# Tuning the volume per atom of Zr4Hf3C2N5 (I4mm) by biaxial strain in the (001) plane

For Zr4Hf3C2N5 (I4mm), the question was at which biaxial strain in the (001) plane its volume per atom would equal 12.378 Å³, to within 0.020 Å³. Runs with PET-MAD-S 1.6 in UPET 0.3.1 were made to answer it. Runs could be performed only at -0.8, 0, +0.8 and +1.6 %.

The first run, at 0 %, gave 12.200 Å³.
At this stage the result was too low. It is known that stretching a crystal usually gives it more volume, so the search moved to +1.6 %. There the value was 12.532 Å³.
Drawing a straight line through the last two results placed the target near +0.86 %. The closest setting available was +0.8 %, and it gave 12.366 Å³.
That value was close enough to 12.378 Å³, and no further runs were made. In total the search took three runs.